## Screening crystals that contain titanium for a target electron–phonon coupling constant

We searched among 10 crystals that contain titanium for one with an electron–phonon coupling constant of 0.272, within 0.020, calculating the electron–phonon coupling constant with r2SCAN in the unnamed code for one candidate at a time. The table below lists the Drude plasma energy of each candidate, as known from earlier calculations.

```
candidate	Drude plasma energy (eV)
TiCuMo (P4/nmm)	4.60
TiTaNbC3 (Imm2)	6.42
Zr2TiAl (P4/mmm)	4.68
ZrTiC2 (R-3m)	3.53
TiCu2 (P6/mmm)	5.20
TiTaN2 (P-6m2)	4.34
TiAlCuW (F-43m)	2.22
TiTaNbN3 (Amm2)	3.16
TiMoN (P3m1)	4.99
Ti2NiMo (P4/mmm)	4.61
```

Among crystals that contain titanium, earlier results indicate that a higher Drude plasma energy is mostly accompanied by a larger electron–phonon coupling constant. This relation was used to select the next candidate.

The first candidate, Zr2TiAl, gives an electron–phonon coupling constant of 1.031. This is above the target, so we turned to a crystal with a lower Drude plasma energy, namely TiAlCuW (2.22 eV), which gives 0.277. This crystal is therefore the one sought, and the search ended after two runs.